Calculations with PET-OMat-S (UPET 0.3.1) were used to establish which biaxial strain in the (001) plane brings the strain normal to the plane of ScAs (rock salt) to −0.72 %, with a tolerance of 0.07 %. At -2, -1, +1 and +2 %, and at no other setting, runs could be performed.

The first run, at −1 %, gives 0.32 %. So far the result is too high, and a crystal that is stretched in a plane usually gets thinner across it. The search therefore moves to +1 %, where the value is −0.34 %. From a straight line through the two most recent results, the target should be met at roughly +2.2 %. At +2 %, the nearest available setting, the result is −0.68 %. With this value inside the tolerance, the search is complete.